With PET-OMAD-S+D3(BJ) in UPET 0.3.1, 9 crystals of space group P-6m2 are calculated one at a time until an elastic constant C13 within 1.0 GPa of 5.5 GPa is found. Values of formation energy from earlier calculations are given for all candidates in the table below.

| candidate | formation energy (eV/atom) |
|---|---|
| NaVSeS | -1.09 |
| WMoTe2S2 | -0.51 |
| AlB5P6 | 0.41 |
| Al2SeS | -0.74 |
| AlBAsN | -0.14 |
| NaTaSeS | -1.20 |
| WMo3S8 | -1.08 |
| GaBAsN | 0.18 |
| AlGa3B4P4N4 | -0.17 |

The choice is guided by earlier results for crystals of space group P-6m2: in most of them, a higher formation energy is accompanied by a lower elastic constant C13.

AlB5P6 is calculated first, giving an elastic constant C13 of -2.7 GPa. Too low. Moving to a lower formation energy, the search takes GaBAsN, whose formation energy is 0.18 eV/atom, and obtains 6.0 GPa. This crystal meets the target of 5.5 GPa, which concludes the search after two runs.